The question is which biaxial strain in the (001) plane brings the density of Cs2Pt3Se2S2 (Fmm2) to 7.31 g/cm³, within 0.01 g/cm³. Calculations with PBEsol in VASP answer it. Runs are possible only at -2, -1, 0, +1 and +2 %.

The search starts at 0 %. The result is 7.20 g/cm³. So far the result is too low. Since stretching a crystal usually lowers its density, the next setting is -1 %. It gave 7.25 g/cm³. A straight line through the last two runs reaches the target near -2.2 %. The nearest available setting is -2 %. It gives 7.31 g/cm³. This is close enough to 7.31 g/cm³. The search is complete.